This section describes a search for the biaxial strain in the (001) plane at which the calculated minimum direct gap of Si3Ge3N8 (Imm2) equals 2.599 eV within 0.020 eV. All runs used r2SCAN as implemented in VASP. Runs are available at 0, +1, +2 and +3 % and at no other settings.

Starting at +1 %, we obtain 2.663 eV.

The value is too high. A further run at +3 % was needed to determine the direction of the trend, and gives 2.375 eV.

The target therefore lies between the results at +1 % and +3 %, so +2 %, which lies between them, was tried next. It gives 2.562 eV.

No available setting meets the tolerance. The target, 2.599 eV, lies between the results for the neighbouring settings +1 % and +2 %, of which +2 % comes closer, at 2.562 eV. Interpolating linearly between them places the target at approximately +1.6 %.